For SrTiO3 (cubic perovskite), I searched for the pressure that brings the lattice parameter a to 3.903 Å ± 0.002 Å. All runs used PET-OMat-S in UPET. I can only run calculations at the following settings: 0, 1.5, 3, 4.5 and 6 GPa.

At 0 GPa, the first result was 3.943 Å. At this point the result is too high. I know that pressure usually shortens the lattice parameters, so the next setting to try is 3 GPa. It gave 3.920 Å. I continued in the same direction to 4.5 GPa, since the previous step had not gone far enough. It gave 3.910 Å. A straight line through the last two runs reaches the target at about 5.6 GPa. The nearest available setting is 6 GPa, which gave 3.899 Å. I found no setting that gives 3.903 Å within the tolerance. The settings 4.5 GPa and 6 GPa are adjacent, and their results lie on either side of the target without reaching it. Of the two, 6 GPa comes closest with 3.899 Å. Interpolating linearly, the target would be reached at about 5.5 GPa.